### Finding the biaxial strain in the (001) plane that gives TaNbO5 (Pm) the wanted in-plane stress

This page tracks a search: what biaxial strain in the (001) plane brings the in-plane stress of TaNbO5 (Pm) to -5.98 GPa, to within 0.60 GPa? The calculations use PBEsol in SIESTA 5.4.2. The workflow accepts only -1.5, -0.75, +0.75 and +1.5 % as settings, so the answer has to come from this list.

Our first run uses -0.75 % and returns -3.23 GPa.

So far the result is too high. We know that more stretching needs more tensile stress, so the next run uses -1.5 % and gives -5.78 GPa. That is close enough to the target of -5.98 GPa, and the search ends.